The aim is to find which of 9 crystals that contain beryllium has a band gap of 2.5 eV to within 0.3 eV. Candidates are taken one at a time and calculated with HSE06@PBE in GPAW. All structures used here were first relaxed with PBEsol.

We start from the known mean atomic mass of each candidate, listed here.

| candidate | structure | mean atomic mass (u) |
|---|---|---|
| Be2CdN2 | P-3m1 | 31.7 |
| ZnBeCd2Se4 | Pmm2 | 76.9 |
| K2Be2AsP | P-6m2 | 33.7 |
| MgBe2B2O6 | Pnnm | 14.5 |
| BaBeTe2 | R-3m | 100.4 |
| BeCd3O4 | I-42m | 51.3 |
| BeO | P4_2/mnm | 12.5 |
| BeCdNCl | P3m1 | 42.7 |
| ZnBe2Cd3Se6 | P1 | 74.5 |

In crystals that contain beryllium, as earlier results show, the band gap mostly decreases as the mean atomic mass becomes higher. This served as our guide in the search.

First we calculate BeCd3O4 and obtain 1.7 eV. The last result falls short, so we go to BeCdNCl, where the mean atomic mass is lower (42.7 u). The calculation gives 1.5 eV. The result for BeCdNCl moved away from the target, against the rule of thumb, so the mean atomic mass is not all that counts. We continue the search. Since the value is too low, the next choice is K2Be2AsP, with a lower mean atomic mass of 33.7 u. Its result is 1.6 eV. The result is below the target. We therefore pick Be2CdN2, whose mean atomic mass is lower at 31.7 u, and obtain 2.5 eV. This crystal is the one the search was after. Finding it took four runs in total.